For MoSi2 (I4/mmm), the pressure is varied until the shear modulus comes to 169 GPa, within 2 GPa. The calculations use PET-OMAD-S in UPET. Only the settings 0, 5, 10 and 15 GPa are available for runs.

The search begins at 0 GPa, which gives 159 GPa. Too low at the extreme setting, so the next run moves inward. At 5 GPa the result is 170 GPa.

This matches the target within tolerance. Two runs in total. Between the runs, an interpolation puts exactly 169 GPa at about 4.55 GPa.